**Tuning the maximum zone-centre phonon frequency without LO shift of Si (diamond) by pressure**

Using SevenNet-l3i5 in SevenNet 0.13.0, we search for the pressure at which Si (diamond) has a maximum zone-centre phonon frequency without LO shift of 426.15 cm⁻¹, to within 2.00 cm⁻¹. Calculations are available only at 0, 1.5, 3, 4.5 and 6 GPa.

Starting at 1.5 GPa, we obtain 434.70 cm⁻¹. Since the result exceeds the target and the direction of change is not yet known, a second run follows at 3 GPa, yielding 442.33 cm⁻¹. A straight line through the last two runs reaches the target at about -0.2 GPa. The nearest available setting, 0 GPa, gives 427.52 cm⁻¹. This result lies within the tolerance, which ends the search after three runs.